# Which of the films with (100) faces has the wanted electron affinity

Out of 12 films with (100) faces, we want the one with an electron affinity of 2.11 eV, within 0.10 eV. Calculations use RPBE in GPAW and treat one candidate at a time. We did not relax the structures again, since they had already been relaxed with PBEsol. The table below lists the band gap for each candidate, taken from earlier calculations.

| candidate | crystal structure | film | band gap (eV) |
|---|---|---|---|
| NaAlSi(100) | P4/nmm | 4.1 Å | 0.424 |
| Li2GeO3(100) | Cmc2_1 | 14.4 Å | 3.910 |
| In2SeS(100) | Pmn2_1 | 6.0 Å | 0.727 |
| K2PtH4(100) | I4/mmm | 14.2 Å | 2.664 |
| GaIn2P3(100) | I-4m2 | 8.1 Å | 1.272 |
| Zr3Se2O4(100) | – | 8 Å, Se at the surface | 1.945 |
| ZrO2(100) | – | 8 Å, O at the surface | 3.722 |
| Sr2ZrTiO6(100) | I4/m | 11.2 Å | 2.969 |
| Cd4HgTe5(100) | I-4 | 20.5 Å | 0.729 |
| AgIO4(100) | I-42m | 13.0 Å | 0.360 |
| Al3InO6(100) | – | 12 Å, In at the surface | 3.234 |
| Si5Ge2C3(100) | C2 | 15.3 Å | 0.425 |

Among films with (100) faces, a larger band gap has so far mostly gone with a smaller electron affinity. This guides the choice of the next candidate.

Starting with Al3InO6(100), we find an electron affinity of 3.11 eV. That is too high, so the next candidate has a larger band gap: Li2GeO3(100), with 3.910 eV. It gives 2.15 eV. That makes it the crystal we set out to find.